## Search over share of P replaced by As for a target lattice parameter a of BP (wurtzite)

Which share of P replaced by As gives BP (wurtzite) a lattice parameter a of 3.20 Å, within 0.01 Å? Runs with MS-B86bl in VASP 6.6.1 settle it. Runs can be done only at 0, 25, 50, 75 and 100 %.

The run at 75 % comes first and returns 3.34 Å. The value is too high, and with only one run the direction is open, so a second run is made at 100 %. Result: 3.38 Å. The value moved away from the target, so we turn around and try 50 %, which gives 3.29 Å. The change helped but was not enough. At 25 %, further along, the result is 3.25 Å. Right direction, too small a step. The next run is further on, at 0 %, and gives 3.20 Å. The result is close enough to 3.20 Å, and the search ends here.

Below are the runs described above, in order of execution.

```
share replaced (%)  a (Å)
75                   3.34
100                  3.38
50                   3.29
25                   3.25
0                    3.20
```